We search for the biaxial strain in the (001) plane that brings the mean nearest-neighbour distance of GeSnO4 (Cmmm) to 1.9211 Å ± 0.0010 Å. All runs use rigid-ion Morse in LAMMPS. The available settings are -0.5, 0, +0.5 and +1 %. No other settings can be run.

A first calculation at 0 % yields 1.9142 Å.

The last result is too low, and stretching a crystal usually moves its atoms apart. The next setting is +1 %. It yields 1.9241 Å.

Drawing a straight line through the last two results gives about +0.70 %. At +0.5 %, the nearest setting, the result is 1.9191 Å.

+0.5 % and +1 % are neighbours, and the target of 1.9211 Å falls between their results. Neither is within the tolerance. No setting meets the target. The nearest result is 1.9191 Å, from +0.5 %. Linear interpolation puts the target at about +0.70 %.